The question taken up next concerns C (R-3m): which biaxial strain in the (0001) plane gives it a maximum zone-centre phonon frequency without LO shift of 1514.28 cm⁻¹, to within 10.00 cm⁻¹? It is settled by calculations with rev-vdW-DF2 in Quantum ESPRESSO 7.5. Calculations are available at -2, -1, 0, +1 and +2 % and at no other settings.

The search opens with a run at 0 %, which gives 1577.49 cm⁻¹.

Too high as it stands, the result leaves open which direction to take, so a second calculation follows at -1 %. It yields 1636.73 cm⁻¹.

According to a straight line through the two most recent results, the target lies at about +1.1 %. Since the nearest setting available is +1 %, the next run is made there and gives 1519.89 cm⁻¹.

That is close enough to the target of 1514.28 cm⁻¹, so no further run is needed.